**Selecting from films that contain hafnium by density of states near the Fermi level**

Here the search runs over 12 films that contain hafnium, seeking a density of states near the Fermi level of 0.813 states/eV per atom within 0.020 states/eV per atom. We compute one candidate at a time, with PBEsol in the unnamed plane-wave code.

For reference, the table below lists the mean nearest-neighbour distance of every candidate, taken from earlier calculations.

```
candidate         crystal structure                     film  mean nearest-neighbour distance (Å)
Zr3Hf4TiSi8(001)                  –  12 Å, Ti at the surface                                2.537
Zr2HfB6(10-11)                    –  13 Å, Hf at the surface                                2.022
HfTa2Nb2C5(010)                  Cm                    6.7 Å                                2.156
HfTi2CN2(110)                I4/mmm                    4.4 Å                                2.082
Hf4TiN5(110)                 I4/mmm                    8.9 Å                                2.130
Hf2Ti2NbN5(010)                Imm2                    6.6 Å                                2.110
ScHfCu2(110)                 P4/mmm                    4.5 Å                                2.565
Hf2AlN(10-10)              P6_3/mmc                   13.7 Å                                2.366
Hf3Si2(101)                  P4/mbm                    9.6 Å                                2.594
HfCo2Si2(100)                I4/mmm                    3.7 Å                                2.304
HfTa4C5(100)                   C2/m                   18.2 Å                                2.156
HfVN2(11-20)                  P-6m2                    3.6 Å                                1.975
```

We choose with a rule drawn from earlier results for films that contain hafnium: a larger mean nearest-neighbour distance mostly means a higher density of states near the Fermi level.

We calculate Hf4TiN5(110) first and obtain 0.442 states/eV per atom. The result lies below the target. We therefore move to Hf2AlN(10-10), with a larger mean nearest-neighbour distance of 2.366 Å, and obtain 0.541 states/eV per atom. Since this falls short, we choose a candidate with a larger mean nearest-neighbour distance, namely Zr3Hf4TiSi8(001) (2.537 Å). Its result is 0.612 states/eV per atom. The value is below the target, so we turn to a crystal with a larger mean nearest-neighbour distance. For Hf3Si2(101), at 2.594 Å, the result is 0.809 states/eV per atom. This is the crystal we were looking for, and the search ends here.